Finding the biaxial strain in the (001) plane at which Sn (I4_1/amd) reaches a target Fermi velocity

We look for the biaxial strain in the (001) plane that brings the Fermi velocity of Sn (I4_1/amd) to 12.09 ×10⁵ m/s (tolerance 0.02 ×10⁵ m/s), calculating with PBE in VASP 6.6.1. Calculations can be done at -1, 0, +1 and +2 % and at no other setting.

A first run at 0 % comes out at 12.38 ×10⁵ m/s. That is too high. One run alone does not tell which way to go, so the next is at -1 %. It gives 12.45 ×10⁵ m/s. That step made things worse. Going the other way, to +1 %, gives 12.27 ×10⁵ m/s. The last step helped but fell short, so we go on to +2 %, which gives 12.10 ×10⁵ m/s. With 12.10 ×10⁵ m/s at +2 %, the target is met after four runs.